We next determine the strain along [100] under uniaxial stress that gives W3MoO12 (I4mm) an onset of strong absorption of 2.480 eV, within 0.002 eV, through a series of TASK calculations in VASP 6.6.1. The crystal structures had been relaxed with r2SCAN before these calculations. Runs are available at -2.4, -1.2, 0, +1.2 and +2.4 % and at no other settings.

A first run at −1.2 % returns 2.474 eV. That falls short of the target. To find out which way the setting should move, we ran a second calculation at +1.2 %, which gives 2.402 eV.

That step moved away from the target, so we turned around and tried −2.4 %, which yields 2.479 eV. This is close enough to 2.480 eV to satisfy the tolerance, and the search stops at this point.

The following table brings together each of these runs in the order they were made.

```
strain (%)  onset of absorption above 10 per μm (eV)
−1.2                                           2.474
1.2                                            2.402
−2.4                                           2.479
```